The runs below search for the biaxial strain in the (0001) plane that gives RbAu3Se2 (P-3m1) a band gap of 2.928 eV, allowing 0.030 eV either way. They were done with GLLB-SC in GPAW. All crystal structures in this set come from an earlier relaxation with PBEsol. The data set contains runs for 0, +1.2, +2.4 and +3.6 %, and for no other settings.

Starting at 0 %, the calculation gives 2.562 eV. The search started at one end of the available settings. That first value is too low, so the remaining candidates all lie on one side, and +1.2 % comes next. Its result is 2.748 eV.

The last two runs define a straight line that meets the target at about +2.4 %. The nearest setting available is +2.4 %, where the calculation gives 2.948 eV. The result is within the tolerance, so the search stops here.

Below, the runs described in this section are gathered in one table, kept in the order in which they were made.

| strain (%) | band gap (eV) |
|---|---|
| 0 | 2.562 |
| 1.2 | 2.748 |
| 2.4 | 2.948 |